The aim here is to find the biaxial strain in the (001) plane at which Al3Co (P4/mmm) has a minimum optical phonon frequency of 102 cm⁻¹, to within 1 cm⁻¹, using LDA in CP2K. Runs can be carried out at 0, +0.8, +1.6 and +2.4 % but not in between or beyond these settings.

Our first run is at 0 % and gives 92 cm⁻¹. Next came +1.6 %, which gave 96 cm⁻¹. It was chosen because the first run, made at the outermost setting, had produced a value that was too low, leaving only the settings on one side. We are heading in the right direction but are not there yet. A run at +2.4 %, further along, gives 102 cm⁻¹. With the result inside the tolerance around the target of 102 cm⁻¹, the search is complete.